Tuning the thickness of a film with (110) faces to reach a chosen density of states near the Fermi level in AlNi (CsCl type)

Here is the question. At which thickness of a film with (110) faces does the density of states near the Fermi level of AlNi (CsCl type) reach 0.449 states/eV per atom, within 0.003 states/eV per atom? We answer it with LDA calculations in SIESTA. The geometries were fixed in advance. They had been relaxed with PBE. Nothing between the listed points is computed. The available settings are 4.1, 10.2, 16.4 and 22.5 Å.

We start at 16.4 Å. The result is 0.457 states/eV per atom.

The value is above the target. We do not yet know the direction, so the next run is at 22.5 Å. That gives 0.450 states/eV per atom. That meets the target. At 22.5 Å the value is 0.450 states/eV per atom. It took two runs.